# Finding the volume per atom that gives Sb (bcc) a chosen pressure

For Sb (bcc), we look for the volume per atom at which the pressure equals 9.4 GPa within 0.6 GPa. Each run uses revPBE in the unnamed plane-wave code. We can run the calculation only at 24.37, 26.213, 26.583 and 28.799 Å³.

A first calculation at 26.583 Å³ returns 2.4 GPa. The value so far is too low. Since a smaller volume means a higher pressure, the next run moves to 26.213 Å³, which gives 4.2 GPa. A linear estimate from the last two runs places the target near 25.14 Å³. We run at 24.37 Å³, the closest available setting, and obtain 9.4 GPa. This meets the target 9.4 GPa within the tolerance and ends the search after three runs.